Using LDA in SIESTA, we search for the strain along [001] under uniaxial stress at which the volume per atom of Nb2WMoS8 (Cm) equals 17.078 Å³, give or take 0.030 Å³. Calculations are available only at -4.5, -3, -1.5 and 0 %, so the answer has to be one of these settings.

We begin at 0 % and obtain 17.567 Å³. The value so far is too high. Since stretching a crystal usually gives it more volume, the next setting to try is -1.5 %, which gives 17.392 Å³. A straight line through the last two runs reaches the target at about -4.2 %. The nearest available setting is -4.5 %, which gives 17.061 Å³. That is close enough to 17.078 Å³, and the search stops after three runs.